### Choice of a crystal among films that contain germanium by minimum direct gap

A minimum direct gap of 4.049 eV, within 0.200 eV, is the target for a search among 13 films that contain germanium. The calculations use r2SCAN in VASP 6.6.1, one candidate after another. From earlier calculations, the candidates have the following values of mean nearest-neighbour distance:

| candidate | crystal structure | film | mean nearest-neighbour distance (Å) |
|---|---|---|---|
| BaGeO3(001) | P2_12_12_1 | 19.3 Å | 1.93 |
| MgGeSb2(11-20) | P3m1 | 8.9 Å | 2.63 |
| Ge6TeSe5(010) | Cm | 5.9 Å | 2.44 |
| GeSn2Te2Se(11-20) | P3m1 | 6.4 Å | 2.71 |
| CdGeAs2(110) | I-42d | 4.2 Å | 2.41 |
| Ca2Ge(010) | Pnma | 7.2 Å | 2.90 |
| GeO2(110) | I-42d | 9.0 Å | 1.72 |
| Al2Ge2O7(001) | C2/c | 9.1 Å | 1.74 |
| Ge3Sn2Te4Se(11-20) | R3m | 6.4 Å | 2.69 |
| GeSnTe2(010) | Cm | 10.7 Å | 2.80 |
| Ge4SnTe4Se(11-20) | R3m | 4.2 Å | 2.73 |
| CsGeCl3(11-20) | R3m | 7.7 Å | 2.57 |
| Si2GeSnC2(100) | I-4m2 | 3.5 Å | 1.95 |

The search is guided by a trend seen in earlier results for films that contain germanium: where the mean nearest-neighbour distance is larger, the minimum direct gap is mostly smaller. The first candidate is Ge3Sn2Te4Se(11-20), with a minimum direct gap of 0.871 eV. This is too low, so the next candidate has a smaller mean nearest-neighbour distance: Al2Ge2O7(001), at 1.74 Å. It gives 4.171 eV. Its result meets the target of 4.049 eV within the tolerance, and the search among the crystals ends.